Among 10 crystals that contain cadmium, I searched for the one whose formation energy is -2.800 eV/atom, with a tolerance of 0.040 eV/atom. I calculated the formation energy for each candidate in turn using PBE+D3 in CP2K 2026.2.

The table below lists the mean nearest-neighbour distance of each candidate, taken from earlier calculations.

| candidate | structure | mean nearest-neighbour distance (Å) |
|---|---|---|
| Zn3Cd5SeS7 | R3m | 2.441 |
| Mg2Cd2Te3Se | C2 | 2.696 |
| Zn2Cd2TeS3 | P3m1 | 2.446 |
| Ba3Mg2CdB3O9F3 | R3 | 1.776 |
| Mg2CdP2 | P-4m2 | 2.611 |
| CdSnO3 | C2/m | 2.100 |
| Cd2SbPS6 | Cm | 2.315 |
| MgCd2Se3 | I-4m2 | 2.622 |
| CdHg2Te3 | I-4m2 | 2.841 |
| Zn2CdSnO4 | P4mm | 2.100 |

I chose the next candidate based on earlier results for crystals that contain cadmium, where a larger mean nearest-neighbour distance usually comes with a higher formation energy. My first calculation was for Cd2SbPS6, with a result of -0.372 eV/atom. This was too high, so I chose a crystal with a smaller mean nearest-neighbour distance next: Ba3Mg2CdB3O9F3, whose mean nearest-neighbour distance is 1.776 Å. It gave -2.797 eV/atom. This crystal matches the target of -2.800 eV/atom within the tolerance, which ended my search.